We now use VASP 6.6.1 and rev-vdW-DF2 to find out at what share of Ni replaced by Pt the lattice parameter c of NiO2 (P-3m1) comes to 4.162 Å, allowing a tolerance of 0.010 Å. Only the following settings are available for the runs: 0, 25, 50, 75 and 100 %.

We begin at 50 %, which gives 4.218 Å. The value is too high, but with only one run we do not yet know which direction to take. A second run at 100 % gives 4.079 Å.

A linear estimate from the last two runs points to about 70 %. The nearest setting we can use is 75 %, and it gives 4.159 Å. This is near enough to 4.162 Å, so we stop after three runs.

Here, in order, is the full list of runs that we have just worked through.

```
share replaced (%),c (Å)
50,4.218
100,4.079
75,4.159
```